Among 9 crystals of space group Pmmm that contain copper, a crystal with a density of states near the Fermi level of 0.301 states/eV per atom (tolerance 0.020 states/eV per atom) is sought. Candidates are calculated one after the other with PBEsol using GPAW.

Earlier calculations have given the volume per atom for every candidate. These values are collected below.

| candidate | volume per atom (Å³) |
|---|---|
| InCuAgIr | 15.36 |
| InNiCuAg | 14.50 |
| TiCoCu2 | 11.96 |
| FeCoCuPd | 12.15 |
| CoNiCu2 | 10.93 |
| NbCoCuAg | 13.86 |
| InCuAgRh | 15.31 |
| ZnGaCu | 15.67 |
| CoCu3 | 11.18 |

The choice is guided by earlier results for crystals of space group Pmmm that contain copper, in which the density of states near the Fermi level is mostly lower where the volume per atom is larger.

Starting with TiCoCu2, the result is 0.607 states/eV per atom.

As the value lies above the target, NbCoCuAg is selected, having a larger volume per atom of 13.86 Å³. It gives 0.866 states/eV per atom.

For NbCoCuAg, the rule of thumb fails, as the result departs from the target. Other factors besides the volume per atom must play a part, and the search proceeds. Since the result is too high, a larger volume per atom is required. The candidate ZnGaCu (15.67 Å³) gives 0.288 states/eV per atom.

The search is ended here, since this crystal is the one sought. It was found after three runs.